**MgAu (CsCl type): finding the pressure that gives the wanted volume per atom**

Runs with MACE-MPA-0 in MACE 0.3.16 are used to pin down the pressure at which the volume per atom of MgAu (CsCl type) equals 17.16 Å³, to within 0.10 Å³. Runs can only be done at 0, 4, 8 and 12 GPa. Nothing in between is available.

Starting at 0 GPa, the result is 17.99 Å³. 8 GPa was chosen next because pressure lowers the volume per atom and the last value was too high. It comes out at 16.53 Å³. By a linear estimate the target sits at about 4.5 GPa, so the next run is at the nearest available setting, 4 GPa. Result: 17.16 Å³. That is within the tolerance of the target, so the search stops here after three runs.

The runs above are tabulated here in the sequence they were done.

| pressure (GPa) | volume per atom (Å³) |
|---|---|
| 0 | 17.99 |
| 8 | 16.53 |
| 4 | 17.16 |